The pressure at which the volume per atom of La (P6_3/mmc) equals 32.7 Å³ within 0.1 Å³ is sought. Calculations are carried out with PBEsol in Quantum ESPRESSO. Runs are possible at the following settings only: 0, 0.5, 1, 1.5 and 2 GPa.

A first calculation at 0 GPa yields 34.4 Å³. The value obtained so far is too high. Since pressure lowers the volume per atom, the next run is made with 1 GPa, which gives 33.2 Å³. A straight line through the last two runs reaches the target at about 1.42 GPa. The nearest available setting, 1.5 GPa, is used next and gives 32.7 Å³. The target is thereby met within the tolerance, so no further runs are made.

All runs described above are listed in the table below in the order in which they were carried out.

| pressure (GPa) | volume per atom (Å³) |
|---|---|
| 0 | 34.4 |
| 1 | 33.2 |
| 1.5 | 32.7 |